Using PBE in VASP, we search for the strain along [100] under uniaxial stress at which the effective electron mass of Sc3AlN4 (Pm) lies within 0.008 mₑ of 0.641 mₑ. We are restricted to the settings 0, +1, +2 and +3 %, and no other runs can be performed.

We begin at 0 % and obtain 0.605 mₑ. The first run sat at the very edge of the available settings, and its value came out too low. That leaves only one direction in which to move, so the next run uses +2 %. The result is 0.705 mₑ.

The straight line through the two latest runs meets the target at about +0.7 %. Taking the nearest available setting, +1 %, we find 0.645 mₑ. This falls within the tolerance, and with it the search ends after three runs in all.